We look among 11 films with (10-10) faces for one whose surface energy equals 1.921 J/m² to within 0.080 J/m². Each candidate in turn receives an r2SCAN calculation in VASP. For each candidate, the mean nearest-neighbour distance is already known from previous calculations. The table collects these values.

| candidate | crystal structure | film | mean nearest-neighbour distance (Å) |
|---|---|---|---|
| MgZn2(10-10) | P6_3/mmc | 4.5 Å | 2.673 |
| Cu2Ag(10-10) | P-3m1 | 7.0 Å | 2.515 |
| Pt2Si(10-10) | P-62m | 5.6 Å | 2.370 |
| AlAs(10-10) | wurtzite | 10.5 Å | 2.414 |
| ZnSe(10-10) | wurtzite | 13.8 Å | 2.410 |
| RhB(10-10) | NiAs type | 8.7 Å | 2.086 |
| Ir(10-10) | hcp | 7.1 Å | 2.634 |
| NaLaTe2(10-10) | R-3m | 7.9 Å | 3.091 |
| CsICl2(10-10) | R-3m | 7.2 Å | 2.797 |
| ZnGeN2(10-10) | R-3m | 4.3 Å | 1.929 |
| TiMoN2(10-10) | P-3m1 | 4.9 Å | 2.037 |

The choice of the next candidate follows a trend seen in earlier results for films with (10-10) faces: a larger mean nearest-neighbour distance mostly comes with a lower surface energy.

1. The search starts with ZnSe(10-10). Its surface energy is 0.382 J/m².
2. Too low a value calls for a smaller mean nearest-neighbour distance. With 1.929 Å, ZnGeN2(10-10) fits, and its calculation yields 2.001 J/m².

This crystal matches the target 1.921 J/m² and ends the search after two runs.